### Screening crystals that contain fluorine by minimum direct gap

Here, 12 crystals that contain fluorine are candidates. One of them should have a minimum direct gap of 4.61 eV, within 0.10 eV. The candidates are calculated one by one with PBEsol, using GPAW.

Earlier work provides formation energy for each candidate, as listed in the following table.

```
candidate          formation energy (eV/atom)
KNa2BiF6 (Fm-3m)                        −2.37
Na3SeO4F (I4/mcm)                       −1.61
KAlF4 (I-4m2)                           −3.21
Cs2NaF3 (P-3m1)                         −2.58
GeF2 (P2_12_12_1)                       −2.07
K3SeO4F (I4/mcm)                        −1.73
KBiF6 (P4_2/mcm)                        −2.22
CsHfTlF6 (P3m1)                         −3.15
CaCdF4 (R-3m)                           −3.05
CdPtF6 (R-3)                            −1.67
K2NaBiF6 (P4/mmm)                       −2.56
RbKHg2F6 (P4/mmm)                       −1.96
```

Earlier results for crystals that contain fluorine show that those with a higher formation energy mostly have a smaller minimum direct gap. This is used to guide the choice.

First, K3SeO4F is calculated. The result is 4.18 eV. The result is too low. A lower formation energy is therefore sought. RbKHg2F6 is chosen (−1.96 eV/atom), and it gives 2.49 eV. For RbKHg2F6, the value moved the wrong way. The formation energy is therefore not the only factor. The search goes on. Since the value is too low, the next candidate should have a lower formation energy. I take CaCdF4 (−3.05 eV/atom), which yields 4.60 eV. This is the crystal that was looked for, and the search ends.